Finding the strain along [0001] under uniaxial stress at which AlBN2 (R3m) reaches a target basal-plane lattice thermal conductivity at 300 K

To find the strain along [0001] under uniaxial stress that gives AlBN2 (R3m) a basal-plane lattice thermal conductivity at 300 K of 25.8 W/(m K) (within 0.2 W/(m K)), I ran a series of PBEsol calculations in Quantum ESPRESSO 7.5. The set of settings is fixed at -1, -0.5, 0, +0.5 and +1 %, and runs outside that set are not possible.

Starting at 0 %, the calculation gives 26.9 W/(m K). The value is above the target. With only one point the direction is unknown, so I tried -1 % next, which gives 24.6 W/(m K). The linear estimate from the last two runs is about -0.48 %. The nearest setting I can use is -0.5 %, and it gives 25.7 W/(m K). This result is close enough to 25.8 W/(m K), and the search ends after three runs.